Target: a band gap of 1.48 eV for BaO (rock salt), within 0.06 eV. Setting: pressure. Method: PBE in the unnamed code. Calculations are available only at -2, -1, 0, 2.1, 4.5, 9, 15, 22.5 and 30 GPa.

We start at 0 GPa. This gives 2.10 eV. Too high so far. With one run, the way is unclear. We test -1 GPa, which gives 2.15 eV. The last two runs suggest, by a straight line, about 12.4 GPa. The closest setting we can use is 15 GPa. It yields 1.49 eV. The result lies within the tolerance. The search ends after three runs.